Among 9 crystals of space group P-3m1 that contain carbon, the aim is to find one with a c-axis product of resistivity and mean free path of 30.99 ×10⁻¹⁶ Ω m², within 0.70 ×10⁻¹⁶ Ω m², calculating one candidate at a time with r2SCAN in the unnamed code.

Values of the volume per atom, known from earlier calculations, are collected below for all candidates.

| candidate | volume per atom (Å³) |
|---|---|
| HfV2C3 | 10.06 |
| Zr3C2N | 12.76 |
| Hf3C2N | 12.22 |
| Nb2VC3 | 10.50 |
| Ti3C2N | 9.91 |
| HfTaC2 | 12.40 |
| Zr2HfC3 | 12.88 |
| ZrTi2C3 | 11.13 |
| Hf2TiC2N | 11.48 |

As earlier results for crystals of space group P-3m1 that contain carbon show, those with a larger volume per atom tend to have a larger c-axis product of resistivity and mean free path, which serves as a guide in choosing candidates.

1. With Nb2VC3 as the first candidate, the result is 8.87 ×10⁻¹⁶ Ω m².
2. The result is too low, so the next candidate should have a larger volume per atom: Zr2HfC3, at 12.88 Å³, which gives 31.43 ×10⁻¹⁶ Ω m².

With this result inside the tolerance, the search among crystals ends after two runs.